I looked for a crystal among 9 crystals that contain ruthenium whose elastic constant C12 is 64.42 GPa, allowing 3.00 GPa either way, using PET-MAD-S 1.6 in UPET on one candidate at a time. I list the formation energy of each candidate here, as known from earlier calculations.

| candidate | formation energy (eV/atom) |
|---|---|
| ZrRu (CsCl type) | -0.73 |
| TiAgIrRu (P3m1) | 0.04 |
| MgZrInRu (P4mm) | -0.37 |
| TaRuGe (P4/nmm) | -0.34 |
| RuGe2 (I4/mcm) | -0.09 |
| Ti2AlRu (P3m1) | -0.24 |
| MgRuP2 (R3m) | -0.22 |
| Ti3Al2RuN2 (P3m1) | -0.96 |
| RuWN2 (P6_3/mmc) | 0.03 |

Among crystals that contain ruthenium, a higher formation energy has mostly gone with a higher elastic constant C12 in earlier results, so I let that guide which candidate to try.

I start with RuWN2, which gives 252.12 GPa. Too high, so I move to a lower formation energy and pick Ti3Al2RuN2 (-0.96 eV/atom). The result is 55.32 GPa. Too low, so I move to a higher formation energy and pick ZrRu (-0.73 eV/atom). The result is 64.45 GPa. This is the crystal I was looking for.